# The maximum atomic spin moment of crystals that contain manganese and the choice of a suitable crystal

Using RPBE in GPAW, the maximum atomic spin moment is calculated for one candidate after another, in order to find which of 9 crystals that contain manganese reaches 3.09 μB within 0.04 μB. The crystal structures had been relaxed with PBEsol before these calculations. For each candidate, the density of states near the Fermi level has already been calculated. The values are as follows.

\begin{tabular}{lrr}
\hline
candidate & structure & DOS within 0.2 eV of the Fermi level (states/eV per atom) \\
\hline
MnCu2SnS4 & I-42m & 0.13 \\
BaMnAu2 & P4/mmm & 0.65 \\
MnCu2SnTe4 & I-42m & 0.26 \\
MnCoS & half-Heusler & 0.65 \\
Mn3In2Ru3C2 & P4mm & 0.59 \\
BaYMn2O5 & P4/mmm & 0.26 \\
Mn3Co3Sn2 & P-4m2 & 1.05 \\
MnNiSeS & Pmc2\_1 & 0.40 \\
Ti2MnFeO6 & R3 & 0.39 \\
\hline
\end{tabular}

Among crystals that contain manganese, the maximum atomic spin moment has in earlier results mostly fallen as the density of states near the Fermi level rises, and the search is guided accordingly. Starting with BaYMn2O5, the calculated maximum atomic spin moment is 3.53 μB. The value is too high. Taking MnNiSeS next, whose density of states near the Fermi level is 0.40 states/eV per atom and thus higher, gives 3.37 μB. Since the value is too high, a candidate with a higher density of states near the Fermi level is chosen, namely Mn3In2Ru3C2 (0.59 states/eV per atom). The calculation gives 2.64 μB. Since the required density of states near the Fermi level should lie between 0.40 states/eV per atom and 0.59 states/eV per atom, as the results and the guiding rule indicate, and since no untried candidate has a density of states near the Fermi level in that interval, the search closes without a result. The closest value found was MnNiSeS's, 3.37 μB.